For Si3N4 (P6_3/m), we search for the strain along [0001] under uniaxial stress that gives a minimum direct gap of 6.13 eV, within 0.02 eV. Each run uses HSE06@PBE in GPAW 26.7.0. All structures come from a prior relaxation with PBEsol. We can run the calculations only at -1.5, -0.75, 0, +0.75 and +1.5 %.

Starting at 0 %, we obtain 6.03 eV. This is too low, and one run does not show which way to go, so we try -0.75 % next. It gives 6.14 eV.

This meets the target of 6.13 eV within the tolerance, which ends the search after two runs. An interpolation between the runs gives about -0.682 % for exactly 6.13 eV.